# Worked example: finding the strain along [001] under uniaxial stress at which Ba2HfPbO6 (P4/mmm) reaches a chosen mean nearest-neighbour distance

The task: find the strain along [001] under uniaxial stress at which Ba2HfPbO6 (P4/mmm) has a mean nearest-neighbour distance of 2.2764 Å, give or take 0.0009 Å. Each trial is a PBE calculation run in the unnamed code. For this exercise, a calculation can be done at -2.4, -1.2, 0, +1.2 and +2.4 %, but not in between or beyond these values.

As a starting point we take +1.2 %, which gives 2.2931 Å.

The current value is too high, and stretching a crystal usually moves its atoms apart. Both together point to -1.2 % as the next setting. Running it gives 2.2828 Å.

The last two runs define a straight line that meets the target at around -2.7 %. At -2.4 %, the closest setting, we get 2.2761 Å.

That is close enough to the target of 2.2764 Å, and we can stop.